The question is which biaxial strain in the (001) plane gives Na2S (antifluorite) a mean nearest-neighbour distance of 2.753 Å, within a tolerance of 0.002 Å. Each step is a calculation with LDA, carried out in SIESTA 5.4.2. Because runs can only be performed at -2, -1, 0, +1 and +2 %, the question comes down to choosing among these settings.

At +2 %, the opening run comes out at 2.803 Å.

So far the result is too high. Physics offers a guide here: stretching a crystal usually moves its atoms apart. Following that hint, the next run uses +1 % and yields 2.790 Å.

Fitting a straight line to the last two points puts the target near -1.8 %. At -2 %, the nearest setting available, the result is 2.754 Å.

The result sits close enough to the target to count as a hit, and the search finishes after three runs.